The question addressed here is at which share of Si replaced by Al the mean nearest-neighbour distance of Ta3Si3C5 (Cm) reaches 2.085 Å, within 0.008 Å. It is answered by RPBE calculations in SIESTA 5.4.2. Calculations can be carried out only at 0, 33.3, 66.7 and 100 %.

The initial run is made at 0 % and yields 1.946 Å. The search began at an extreme of the available settings. The value obtained there was too low, which leaves only settings on one side. Of these, 33.3 % is taken next and gives 1.982 Å.

Since the last step moved towards the target without reaching it, the setting is advanced further, to 100 %, where the value is 2.107 Å. The target lies between the results at 33.3 % and 100 %, so the next run is at 66.7 %, between the two. It gives 2.068 Å. Between 66.7 % and 100 %, two neighbouring settings, the result passes through the target value of 2.085 Å, yet neither setting gives a result within the tolerance. 66.7 % is the closer of the two, with 2.068 Å. By linear interpolation, the target would be reached at about 81 %.